**Screening crystals that contain cobalt for a target formation energy**

Task: find which of 13 crystals that contain cobalt has a formation energy of −1.2804 eV/atom, within 0.0600 eV/atom. The formation energy is calculated for one candidate at a time with PBEsol in Quantum ESPRESSO. The mean atomic mass is available for all candidates beforehand:

```
candidate	mean atomic mass (u)
NaLiCo2O4 (Pmm2)	26.5
Co5Ni2SiGe3 (P-6m2)	59.8
Fe5CoNi2B8 (Pm)	33.9
TaCo4Ir2W (Amm2)	123.1
Co6PtRuC2 (P4/mmm)	67.4
Co2SO (P-6m2)	41.5
CoCuAgSn (F-43m)	87.3
CaCoAgAs2 (I-4m2)	71.3
AlFeCo2 (Cmmm)	50.2
CoCu3 (P-6m2)	62.4
Cs2InCoF6 (Fm-3m)	55.4
Ti4AlCoN2 (P-6m2)	38.2
FeCo7 (P-6m2)	58.5
```

In earlier results on crystals that contain cobalt, mean atomic masses and formation energies mostly rise together, a higher mean atomic mass going with a higher formation energy. The search relies on this.

AlFeCo2 comes first and gives −0.3107 eV/atom.

To lower the result, NaLiCo2O4 is tried, with a lower mean atomic mass of 26.5 u. It gives −1.3058 eV/atom.

The search stops here, since this crystal matches −1.2804 eV/atom.